### The volume per atom of crystals of space group Cmmm: finding a suitable crystal

Which of 11 crystals of space group Cmmm has a volume per atom of 14.688 Å³, within 0.400 Å³? To answer this, we calculate the volume per atom of one candidate after another with PET-OMat-S in UPET.

For all candidates, the mean atomic mass is known in advance. The values are as follows.

| candidate | mean atomic mass (u) |
|---|---|
| WTeO6 | 51 |
| Hf3SnO8 | 65 |
| Zn4Ni3Ag | 68 |
| Hf3PbSe8 | 115 |
| HfTi | 113 |
| CuPd3 | 96 |
| TaMo | 138 |
| HfV3O8 | 38 |
| NbAl2Ru3 | 75 |
| TaAg | 144 |
| ZrMoS4 | 53 |

For crystals of space group Cmmm, earlier results indicate that the volume per atom is mostly larger where the mean atomic mass is higher. The choice of candidate is guided accordingly.

We begin with Hf3SnO8, for which the calculation gives 11.006 Å³.

The value lies below the target, which points to a crystal with a higher mean atomic mass. For CuPd3, with 96 u, the result is 14.537 Å³.

This crystal is therefore the one sought, and the search ends here.